## Screening of crystals of space group C2/m for a given volume per atom

This section searches 15 crystals of space group C2/m for a volume per atom of 9.746 Å³ ± 0.800 Å³. Calculations use PET-MAD-S 1.6 in UPET, one candidate at a time. The following table lists the known mean atomic mass of each candidate.

```
candidate   mean atomic mass (u)
Ta2Nb3As5                    102
ZrHf5C6                       88
Nb3Mo4                        95
Sn6Te3Se2S                   107
Na2AlCoO4                     24
YScGaN3                       41
Hf5CN4                        96
La5SbN4                       87
Hf4CdPt                      170
Cu2Pt                        107
Zr2NbV2Re                     94
SnPbTeS                      121
Zn3CdF8                       38
Sc3Ga2N5                      34
ZrHfN2                        74
```

Among crystals of space group C2/m, a higher mean atomic mass has mostly gone with a larger volume per atom in earlier results, and the search uses this. ZrHf5C6 is calculated first. Result: 12.607 Å³. Since the value is above the target, ZrHfN2 is chosen for its lower mean atomic mass (74 u). Result: 11.779 Å³. Fitting a straight line to the last two points gives a mean atomic mass of about 40 u. YScGaN3, at 41 u, is the nearest match left. It yields 12.021 Å³. YScGaN3 does not follow the rule of thumb: its result lies further from the target. Mean atomic mass alone does not determine the outcome. Since the value is above the target, Na2AlCoO4 is chosen for its lower mean atomic mass (24 u). Result: 9.303 Å³. This crystal is the one that was looked for.